In this exercise we ask at which pressure the lattice parameter a of AlInCu2O4 (P-3m1) reaches 3.0712 Å, within 0.0020 Å. We answer the question with SevenNet-l3i5+D3(BJ) calculations in SevenNet 0.13.0. For this task, the runs have been set up at 0, 1.5, 3 and 4.5 GPa and at no other settings.

We begin with a run at 1.5 GPa, which gives 3.0558 Å.
Since the value is too low and pressure usually shortens the lattice parameters, there is no need to test settings on the other side. The next run, at 0 GPa, produces 3.0705 Å.
This lies within the tolerance of the target, so the search ends here.